Crystals that contain strontium screened for a target band gap

This search covers 11 crystals that contain strontium. The goal is a band gap of 1.4 eV, within 0.2 eV. Candidates are calculated one at a time with PBEsol in Quantum ESPRESSO. Earlier calculations give the formation energy of every candidate. These values are listed below.

```
candidate           formation energy (eV/atom)
BaSrFeH6 (F-43m)                         -0.55
SrAl2C2 (P-3m1)                          -0.13
Sr3ReH7 (P6_3/mmc)                       -0.47
SrCdF4 (P4/nmm)                          -3.09
SrZn3O4 (R-3m)                           -1.61
Sr2ScTaO6 (Amm2)                         -3.24
SrCa3O4 (C2/m)                           -2.98
Sr3ScNbO7 (I4mm)                         -3.11
BaSrV2O6 (Fm-3m)                         -2.84
SrBrF (P4/nmm)                           -3.19
Sr2Sc2As2C (P-6m2)                       -0.46
```

Earlier data on crystals that contain strontium help here. In these, the band gap is mostly smaller where the formation energy is higher. This tells us which candidate to try.

The first candidate is SrCdF4. Its band gap comes out as 3.8 eV. The last result is too high. We therefore try SrZn3O4, whose formation energy of -1.61 eV/atom is higher. This gives 1.4 eV. The tolerance is met. We have found the crystal we were looking for.